In this exercise, we look for the biaxial strain in the (0001) plane at which Ba3SrTa2O9 (P-3m1) has a minimum direct gap of 5.215 eV, to within 0.020 eV. The calculations use HSE06@PBE in GPAW. The atomic positions and cell shapes were relaxed with LDA first. You can only run the calculation at the following settings: -4.5, -3, -1.5 and 0 %.

We start at 0 % and get 5.390 eV. Our first run sat at the end of the range of settings, and its value came out too high. Only settings on one side remain, so we try -1.5 % next, which gives 5.350 eV. That moved toward the target, but not far enough. The next run is further on, at -3 %, and gives 5.226 eV. That meets the target of 5.215 eV within the tolerance, and the search ends.

Here are all of these runs together, in the order we carried them out.

| strain (%) | minimum direct gap (eV) |
|---|---|
| 0 | 5.390 |
| -1.5 | 5.350 |
| -3 | 5.226 |